# Screening of crystals of three elements by band gap

Which of 10 crystals of three elements has a band gap of 1.70 eV, within 0.10 eV? The band gap is calculated with AM05 in ABINIT, one candidate at a time. Geometries: relaxed earlier with PBEsol. The candidates are listed with their known mean atomic masses:

```
candidate  structure  mean atomic mass (u)
Si2SnO6           C2                 30.10
In2AuSn2      I4/mmm                132.81
Si3CO8          C2/m                 18.69
TiGeO4          Cmmm                 30.75
AlB2As3         Imm2                 45.56
VWN2           P-3m1                 65.70
GaInN2           R3m                 53.14
NaTaN2          R-3m                 57.99
LiBeSb        P4/nmm                 45.90
SiGe3C4        P-43m                 36.75
```

The selection was guided by earlier results for crystals of three elements, according to which those with a higher mean atomic mass mostly have a smaller band gap.

The search begins with LiBeSb, which gives 0.61 eV. To raise the value, Si2SnO6 is calculated (mean atomic mass 30.10 u, lower): 3.42 eV. By the linear estimate, the mean atomic mass should be about 39.77 u. Nearest among the remaining crystals: SiGe3C4, 36.75 u, giving 1.69 eV. The crystal sought is therefore this one. No further candidates were examined.